For MoSi2 (I4/mmm), we seek the biaxial strain in the (001) plane giving an in-plane stress of 4.691 GPa, with a tolerance of 0.900 GPa, from PBE calculations carried out in SIESTA. Calculations are available only at -2, -1, +1 and +2 %.

The calculation at -2 %, the starting point, gives -9.825 GPa. The value so far is too low. Since more stretching needs more tensile stress, the next run used -1 %, which gave -4.709 GPa. Drawing a straight line through the last two results gives about +0.8 % for the target. At +1 %, the nearest setting available, the result is 4.568 GPa. With 4.568 GPa at +1 %, the target is met after three runs.